### Finding the share of Si replaced by Sn at which Si2GeN4 (Pm) reaches a target lattice parameter a

We want to know at which share of Si replaced by Sn the lattice parameter a of Si2GeN4 (Pm) comes to 7.7327 Å, allowing 0.0400 Å either way. PBEsol calculations in VASP 6.6.1 will tell us. In this exercise, calculations are limited to 0, 25, 50, 75 and 100 %.

Starting at 50 %, we obtain 8.1960 Å. This value is above the target. With only one point, the direction is not yet clear, so we try 25 % next and get 7.9451 Å. A straight line through the last two runs reaches the target at about 4 %. The nearest available setting is 0 %, which gives 7.7396 Å. We are within the tolerance now, so the search stops here after three runs.